The task: find which of 10 crystals of two elements reaches a Young's modulus of 143.18 GPa, within 4.00 GPa, calculating one candidate at a time with MACE-MPA-0+D3(BJ) in MACE.

The mean nearest-neighbour distance of the candidates, taken from earlier calculations, is listed below.

| candidate | mean nearest-neighbour distance (Å) |
|---|---|
| HfO2 (P4_2/nmc) | 2.06 |
| ZnTe (wurtzite) | 2.65 |
| InN (wurtzite) | 2.17 |
| ZrO2 (P4_2/nmc) | 2.09 |
| Bi2Se3 (R-3m) | 2.91 |
| RbF (rock salt) | 2.82 |
| SnC (zinc blende) | 2.17 |
| HfO2 (I4_1/amd) | 2.06 |
| InS (R-3m) | 2.53 |
| CdTe (P3_221) | 2.85 |

In earlier results for crystals of two elements, mean nearest-neighbour distance and Young's modulus mostly move in opposite directions, a larger mean nearest-neighbour distance coming with lower values of Young's modulus. The next candidate is chosen accordingly.

Calculated first, RbF gives 34.55 GPa. The value is too low, so HfO2 (P4_2/nmc) is tried next for its smaller mean nearest-neighbour distance of 2.06 Å. It gives 155.99 GPa. This is above the target. A candidate with a larger mean nearest-neighbour distance should help, and SnC has one, at 2.17 Å. Its result is 135.02 GPa. That is too low, so a crystal with a smaller mean nearest-neighbour distance comes next: ZrO2, with 2.09 Å. It gives 143.49 GPa. The search ends with ZrO2, at 143.49 GPa, after four runs.